# Screening of crystals that contain carbon by elastic constant C33

Among 11 crystals that contain carbon, one with an elastic constant C33 of 312.3 GPa, within 30.0 GPa, was sought. Each candidate was calculated in turn with LDA in VASP 6.6.1.

The table below lists the formation energy of each candidate, taken from earlier calculations.

| candidate | structure | formation energy (eV/atom) |
|---|---|---|
| Si2Pb3C | I-4m2 | 0.9033 |
| Si7PbC8 | P3m1 | 0.0698 |
| Si2GeC | P-4m2 | 0.2950 |
| RbC8 | P6/mmm | −0.0569 |
| WC | WC type | −0.2379 |
| HfTi2CN2 | P-3m1 | −1.7925 |
| ZrMoCN | P3m1 | −0.9297 |
| TiSi3C4 | P3m1 | −0.1580 |
| TaMoC2 | P-6m2 | −0.2384 |
| TaC | P-62m | −0.1239 |
| TiSiC2 | P-4m2 | −0.0977 |

Previous results for crystals that contain carbon indicated that the elastic constant C33 mostly fell as the formation energy rose, those with a higher formation energy having a lower elastic constant C33. The search followed this.

For RbC8, the first candidate, the elastic constant C33 came out as 56.4 GPa.

Too low, so the search moved to a lower formation energy, choosing ZrMoCN at −0.9297 eV/atom. It gave 623.1 GPa.

A straight line through the last two results put the target at a formation energy of about −0.4510 eV/atom. Of the candidates left, TaMoC2 came nearest, at −0.2384 eV/atom, and gave 855.6 GPa.

Against the rule of thumb, TaMoC2 took the result further from the target. The formation energy was clearly not the only factor, and the search continued. Being too high, the result pointed to a higher formation energy. TaC (−0.1239 eV/atom) was calculated next and gave 568.0 GPa.

Too high, so the search moved to a higher formation energy, choosing TiSiC2 at −0.0977 eV/atom. It gave 317.1 GPa.

This was the crystal that was sought, and the search stopped after five runs.